Target: a mean nearest-neighbour distance of 3.0699 Å ± 0.0030 Å for Na3Sb (P6_3/mmc). Setting varied: pressure. Method: r2SCAN in GPAW 26.7.0. Runs are available only at 0, 0.5, 1 and 1.5 GPa.

A first calculation at 0 GPa yields 3.1177 Å. The last result is too high. Given that pressure usually brings the atoms closer together, the search continues with 0.5 GPa. The result there is 3.0933 Å. The last two results, joined by a straight line, point to about 0.98 GPa. We run the nearest available setting, 1 GPa, and obtain 3.0696 Å. This is within the tolerance, and the search ends.

The runs described above are summarized below in chronological order.

| pressure (GPa) | mean nearest-neighbour distance (Å) |
|---|---|
| 0 | 3.1177 |
| 0.5 | 3.0933 |
| 1 | 3.0696 |